**Selecting one of the crystals that contain gallium by its formation energy**

Which of 11 crystals that contain gallium has a formation energy of −2.543 eV/atom, within 0.090 eV/atom? The formation energy is calculated for one candidate at a time with LDA in SIESTA 5.4.2.

For all candidates the mean atomic mass is known in advance.

| candidate | mean atomic mass (u) |
|---|---|
| AlGaIn4As3P3 (Cm) | 72.8 |
| Al4Ga2In2Te3Se5 (Pm) | 78.4 |
| ScGaN2 (P-3m1) | 35.7 |
| GaTlTeSe (P-3m1) | 120.2 |
| Al2Ga3InP3N3 (P31m) | 42.7 |
| GaAlN2 (Cm) | 31.2 |
| Mg4GaCuO6 (P2/m) | 27.2 |
| GaTe (R3m) | 98.7 |
| GaInSe2 (P3m1) | 85.6 |
| ScAl2GaO6 (R3) | 26.5 |
| Al3Ga3Sb4As2 (C222) | 77.2 |

Earlier results on crystals that contain gallium give a trend. Where the mean atomic mass is higher, the formation energy is mostly higher. The choice of candidate follows it. AlGaIn4As3P3 goes first and gives −0.271 eV/atom. The result is above the target, so a crystal with a lower mean atomic mass comes next. This is ScAl2GaO6, with 26.5 u. Its result is −3.403 eV/atom. That is too low. The next candidate has a higher mean atomic mass. It is Al2Ga3InP3N3, at 42.7 u, and it gives −0.621 eV/atom. A linear estimate from the last two results gives a mean atomic mass of about 31.5 u. The nearest remaining candidate is GaAlN2, with 31.2 u. Its result is −1.464 eV/atom. The result lies above the target. Next is Mg4GaCuO6, with a lower mean atomic mass of 27.2 u. It gives −2.523 eV/atom. This crystal matches the target. The search ends after five runs.